### Finding the biaxial strain in the (001) plane that gives In6As4PN (Pmm2) the wanted density

We want to find the biaxial strain in the (001) plane at which In6As4PN (Pmm2) has a density of 5.469 g/cm³, within 0.010 g/cm³. The runs are done with PET-OMat-S in UPET 0.3.1. Keep in mind that calculations are available only at -2.4, -1.2, 0, +1.2 and +2.4 %, so the answer has to be one of these settings.

We start at 0 % and obtain 5.418 g/cm³.

So far the result is too low. Recall that stretching a crystal usually lowers its density. Following that, we try -2.4 % next and obtain 5.539 g/cm³.

A linear estimate from the last two points puts the target near -1.0 %. We take the closest setting, -1.2 %, and obtain 5.476 g/cm³.

The target is met within the tolerance, and the search is complete.